Selecting from films that contain iridium by surface energy

This search aims to identify, among 10 films that contain iridium, one whose surface energy equals 1.684 J/m² within 0.050 J/m². The surface energy of each candidate is computed individually with r2SCAN in VASP.

Values of the mean nearest-neighbour distance from earlier calculations are available for all candidates and are collected below.

| candidate | crystal structure | film | mean nearest-neighbour distance (Å) |
|---|---|---|---|
| Al2CuIr(110) | Cmme | 8.6 Å | 2.5051 |
| PdIrGe2(010) | Pmc2_1 | 6.2 Å | 2.4486 |
| NiIrSi2(100) | Pmn2_1 | 6.9 Å | 2.2855 |
| IrSi2(111) | fluorite | 9.8 Å | 2.4257 |
| Ta2NbIr(110) | Heusler | 4.5 Å | 2.6445 |
| Al4CoIr2(0001) | R-3m | 6.6 Å | 2.4703 |
| CdIr4(10-11) | R-3m | 4.7 Å | 2.5772 |
| IrAs2(010) | P2_1/c | 6.1 Å | 2.4105 |
| MgIr2Si(110) | Heusler | 4.2 Å | 2.5263 |
| IrRu(11-20) | R-3m | 5.4 Å | 2.5436 |

Earlier results for films that contain iridium show that those with a larger mean nearest-neighbour distance mostly have a higher surface energy. This guides the choice of candidates.

The first candidate is IrAs2(010), with a calculated surface energy of 1.370 J/m².

This is below the target, so a crystal with a larger mean nearest-neighbour distance is taken next. The choice is Al4CoIr2(0001), whose mean nearest-neighbour distance is 2.4703 Å, and it gives 1.680 J/m².

The crystal thus meets the target of 1.684 J/m², and the search concludes.